This search sought the biaxial strain in the (001) plane giving AlGa3P4 (P-43m) a density of 3.80 g/cm³, within 0.01 g/cm³. All runs used PBEsol with VASP 6.6.1. Runs were possible only at -2.4, -1.2, 0, +1.2 and +2.4 %.

A first calculation at 0 % returned 3.70 g/cm³. The last value came out too low. As stretching a crystal usually lowers its density, the appropriate side was clear, and -2.4 % produced 3.80 g/cm³. The result fell inside the tolerance, so no further runs were made. The search took two runs.